To find a crystal among 13 crystals of space group P4/mmm that contain platinum with a transverse speed of sound of 2.395 km/s (within 0.050 km/s), candidates were calculated one after another at the PET-OMat-S level using UPET 0.3.1. The table below gives the known mean atomic mass for all candidates.

```
candidate	mean atomic mass (u)
Mn4Fe5Pt	69.4
NbPtSi2	86.0
Ti2AgPt	99.7
InPt5Pb	185.3
Mn2Ni9Pt	69.4
Al6NiPtRh4	68.9
CoNi2Pt3	126.9
Al6Ni3PtRu2	61.3
InPtSn	142.9
Al6CoPtIr4	98.7
Mn6PtOsN2	74.3
MgNbPt2	126.8
Fe3Pd2Pt	95.9
```

Earlier results for crystals of space group P4/mmm that contain platinum show that those with a higher mean atomic mass mostly have a lower transverse speed of sound. This guides the choice among the candidates. The first candidate is Al6CoPtIr4, with a calculated transverse speed of sound of 2.749 km/s. The value lies above the target, and the next candidate, MgNbPt2, has a higher mean atomic mass of 126.8 u. It yields 2.556 km/s. On a linear estimate from the two most recent results, the target corresponds to a mean atomic mass near 150.2 u. The closest remaining candidate is InPtSn, at 142.9 u. Its result is 1.447 km/s. A linear estimate from the last two results places the target near a mean atomic mass of 129.1 u. The closest remaining candidate is CoNi2Pt3, with 126.9 u. It gives 2.372 km/s. The search therefore ends with this crystal, which is the one that was sought.